## Finding a crystal with a target density of states near the Fermi level among crystals of space group P6_3/mmc

Which of 10 crystals of space group P6_3/mmc has a density of states near the Fermi level of 0.411 states/eV per atom, within 0.030 states/eV per atom? We calculate the density of states near the Fermi level of one candidate at a time with r2SCAN+rVV10 in the unnamed plane-wave code. Earlier work has calculated the mean nearest-neighbour distance for all candidates. The table lists them.

| candidate | mean nearest-neighbour distance (Å) |
|---|---|
| Cr2AlN | 2.1728 |
| NiSe2 | 2.3954 |
| Zr2InN | 2.4799 |
| BiI | 3.1681 |
| ReTe2 | 2.6869 |
| Cu3Ge | 2.5591 |
| NbRu3 | 2.6942 |
| TaSe2 | 2.5937 |
| TaC | 2.1329 |
| Ru3W | 2.6762 |

Earlier results for crystals of space group P6_3/mmc show that those with a larger mean nearest-neighbour distance mostly have a higher density of states near the Fermi level as well. This trend guides the choice of candidates. The first candidate is NiSe2, and its density of states near the Fermi level comes out at 0.547 states/eV per atom. That is too high, so we pick a crystal with a smaller mean nearest-neighbour distance: Cr2AlN, with 2.1728 Å. It gives 0.456 states/eV per atom. To bring the value down, we try TaC, with a mean nearest-neighbour distance of 2.1329 Å, which is smaller. It returns 0.397 states/eV per atom. With that, the search finds its crystal and ends.